Problem: at which pressure does the lattice parameter c of TaNbO4 (Pmmm) reach 6.991 Å, within 0.005 Å? Calculations with MACE-MPA-0 in MACE answer this. Only the following settings are available for calculation: 0, 3, 6 and 9 GPa.

The search begins at 3 GPa, where the value is 7.001 Å.

The last result is too high, and pressure usually shortens the lattice parameters. Accordingly, 9 GPa is tried next. It yields 6.953 Å.

The target is enclosed by the runs at 3 GPa and 9 GPa. At 6 GPa, between them, the value is 6.976 Å.

Between 3 GPa and 6 GPa there is no further setting, and the target 6.991 Å falls between their results. Neither is within the tolerance. The best available setting is 3 GPa, which gives 7.001 Å. Interpolating linearly gives an estimate of about 4.2 GPa.